Finding the thickness of a film with (10-10) faces that gives TaMo3N4 (P-3m1) a chosen work function

The task is to find the thickness of a film with (10-10) faces at which TaMo3N4 (P-3m1) has a work function of 4.696 eV. A result within 0.008 eV counts. We use PBEsol in the unnamed plane-wave code. Our choice is limited to 4.9, 7.4, 9.9 and 12.3 Å. Any other setting is outside what we can compute.

The first run is at 12.3 Å. It gives 4.719 eV. We started at the extreme setting. The value was too high. So we can only move in one direction, and 9.9 Å comes next. It gives 4.699 eV. Target met. At 9.9 Å the result is 4.699 eV. The search took two runs in all.